### Films with (10-10) faces screened for a target ionisation energy

This entry records the search for a crystal, among 17 films with (10-10) faces, with an ionisation energy of 7.772 eV, within 0.200 eV. The ionisation energy is calculated with r2SCAN in the unnamed code, one candidate at a time.

Previous calculations give the following values of the band gap for the candidates.

\begin{tabular}{lrrr}
\hline
candidate & crystal structure & film & band gap (eV) \\
\hline
AcN(10-10) & wurtzite & 11.0 Å & 0.281 \\
Mg2SnS3(10-10) & P-3m1 & 16.4 Å & 1.176 \\
ZnO(10-10) & wurtzite & 5.7 Å & 1.675 \\
K2TiF6(10-10) & P-3m1 & 19.8 Å & 5.427 \\
Al3In3Sb2AsP3(10-10) & P31m & 18.9 Å & 0.690 \\
AlCuO2(10-10) & P6\_3/mmc & 4.9 Å & 1.735 \\
CsIBr2(10-10) & R-3m & 7.4 Å & 2.112 \\
Mg2CdO3(10-10) & P-3m1 & 5.4 Å & 0.321 \\
Al5GaN6(10-10) & P31m & 9.4 Å & 3.362 \\
GaAs(10-10) & wurtzite & 17.5 Å & 1.181 \\
InN(10-10) & wurtzite & 15.5 Å & 0.296 \\
LiAgCl2(10-10) & R-3m & 6.4 Å & 1.786 \\
Al2Ga2In2Sb3As3(10-10) & – & 7 Å, Sb at the surface & 0.436 \\
GeC(10-10) & wurtzite & 14.1 Å, H-capped & 2.875 \\
In2S3(10-10) & R-3c & 7.6 Å & 1.925 \\
Mg2TeS(10-10) & – & 7 Å, S at the surface & 2.042 \\
InAs(10-10) & wurtzite & 14.9 Å & 0.724 \\
\hline
\end{tabular}

For films with (10-10) faces, previous results show a tendency for the ionisation energy to be higher where the band gap is larger. This is used to guide the search.

The initial calculation, for Al3In3Sb2AsP3(10-10), returns 4.637 eV. Too low. The search turns to Al5GaN6(10-10), whose band gap of 3.362 eV is larger, and finds 6.003 eV. With the value too low, K2TiF6(10-10) is chosen next for its larger band gap of 5.427 eV. The calculation returns 7.835 eV. This crystal therefore meets the target of 7.772 eV within the tolerance and is the one sought.